Calculations with PBEsol in VASP 6.6.1 were used to find the biaxial strain in the (001) plane at which CoNi2AuSi4 (Pm) has a density of 8.025 g/cm³, within 0.010 g/cm³. Calculations are restricted to the settings -3, -2, -1 and 0 %, and no others can be run.

A value of 7.873 g/cm³ was obtained from the first run, at 0 %.
Because the result so far was too low and stretching a crystal usually lowers its density, -2 % was chosen next. It gave 8.019 g/cm³.
The target of 8.025 g/cm³ is met within the tolerance, so no further runs were needed.